Selecting among crystals that contain aluminium by minimum direct gap

To find which of 14 crystals that contain aluminium has a minimum direct gap of 2.3 eV within 0.2 eV, candidates are calculated singly with RPBE in VASP 6.6.1. Structures used here come from an earlier relaxation with PBE.

Known values of the mean atomic mass for all candidates are given below.

| candidate | structure | mean atomic mass (u) |
|---|---|---|
| GaAlSb2 | R3m | 85.1 |
| AlGaIn2S6 | R3 | 51.9 |
| YAl6InO12 | P1 | 27.9 |
| YAlO3 | R-3c | 32.8 |
| LuYAl6O12 | P1 | 30.9 |
| Ba2TaAlO6 | Fm-3m | 57.9 |
| Al2Cu2Se3S | C2 | 56.3 |
| AlIn2BN4 | Cm | 40.4 |
| AlGa2As3 | Imm2 | 65.2 |
| YSc2Al2N5 | R3m | 30.3 |
| AlPO4 | P3_221 | 20.3 |
| AlInO3 | R3c | 38.0 |
| Sc4AlInN6 | Cmmm | 33.8 |
| Sc2AlInN4 | Cm | 36.0 |

For crystals that contain aluminium, earlier results link the mean atomic mass to the minimum direct gap: where the mean atomic mass is higher, the minimum direct gap is mostly smaller. The choice of candidates follows this.

The first candidate is AlGa2As3, with a minimum direct gap of 0.7 eV.

The result falls short of the target. AlGaIn2S6, whose mean atomic mass is lower at 51.9 u, follows and gives 0.9 eV.

Since the value is below the target, AlInO3 is chosen for its lower mean atomic mass of 38.0 u. Its result is 2.4 eV.

The search ends with this crystal, which meets the target of 2.3 eV after three runs.